This search looks for the pressure that gives Zn3CdO4 (Cm) a lattice parameter b of 3.324 Å. The tolerance is 0.005 Å. Each run uses PBE in VASP. Only 0, 4, 8 and 12 GPa can be used. Other settings are not available for runs.

The opening run uses 12 GPa. It yields 3.267 Å. The value so far is too low. It is known that pressure usually shortens the lattice parameters. The next setting is therefore 4 GPa. It gives 3.325 Å.

This is within the tolerance. The search ends. Exactly 3.324 Å would lie at about 4.14 GPa. This follows from interpolation between the runs.